Determination of the pressure that yields a target density in VPb2Se2ClO8 (P2_1)

For VPb2Se2ClO8 (P2_1), the pressure is sought at which the density comes to 6.62 g/cm³, with a tolerance of 0.03 g/cm³. The runs are PBEsol calculations performed in VASP 6.6.1. Calculations can be carried out only at 0, 2, 4 and 6 GPa.

The search begins at 0 GPa, where the value is 6.02 g/cm³. The current value is too low. It is known that pressure raises the density. The search therefore moves to 2 GPa, which yields 6.27 g/cm³.

A straight line through the last two runs reaches the target at about 4.8 GPa. The nearest available setting, 4 GPa, gives 6.46 g/cm³. A linear estimate from the last two runs gives about 5.7 GPa. Since 6 GPa is the nearest available setting, it is used next, yielding 6.62 g/cm³. With this result inside the tolerance, the search ends.